Finding a chosen formation energy among crystals of space group P4mm that contain arsenic

Using UPET with PET-OMat-S, candidates among 10 crystals of space group P4mm that contain arsenic are calculated one by one until one has a formation energy of −0.6081 eV/atom, within 0.0300 eV/atom. Listed here: mean nearest-neighbour distance for every candidate, taken from earlier calculations.

| candidate | mean nearest-neighbour distance (Å) |
|---|---|
| In3AsP2 | 2.60 |
| Cu2SnAsP | 2.53 |
| Zn2Ni2SbAs | 2.56 |
| La2AlCo2As | 2.63 |
| Cu2PbAsP | 2.53 |
| Zn2CdAsP | 2.54 |
| Cu2SiAsP | 2.49 |
| Na2Ca2SbAs | 2.98 |
| KIn2AsC | 2.55 |
| Cu2GeAsP | 2.50 |

Earlier results for crystals of space group P4mm that contain arsenic show that those with a larger mean nearest-neighbour distance mostly have a lower formation energy. This guides the choice. The first calculation, for Cu2PbAsP, gives 0.0836 eV/atom. Since the value is too high, a crystal with a larger mean nearest-neighbour distance is chosen next. This is Na2Ca2SbAs, with 2.98 Å, and it gives −0.7065 eV/atom. The result lies below the target. The next candidate therefore has a smaller mean nearest-neighbour distance: La2AlCo2As, at 2.63 Å, which gives −0.5906 eV/atom. This is the crystal that was looked for, so the search stops here.